Calculations with PBEsol in the unnamed code are carried out at several values of the biaxial strain in the (001) plane until the volume per atom of IrRuSiGe (P4mm) lies within 0.010 Å³ of 13.297 Å³. Runs can be performed only at -1, -0.5, 0, +0.5 and +1 %.

A first run at 0 % gives 13.385 Å³. The last value was too high, and stretching a crystal usually gives it more volume. Accordingly, -1 % is tried next and yields 13.259 Å³. A linear estimate from the last two results places the target near -0.70 %. The closest setting that can be used is -0.5 %, which yields 13.324 Å³. The search ends without a setting within the tolerance. Neighbouring settings -1 % and -0.5 % give results on either side of 13.297 Å³. Of these, -0.5 % is closer, with 13.324 Å³. Interpolating linearly places the target at about -0.71 %.

The runs described above are listed below in the order in which they were carried out.

| strain (%) | volume per atom (Å³) |
|---|---|
| 0 | 13.385 |
| -1 | 13.259 |
| -0.5 | 13.324 |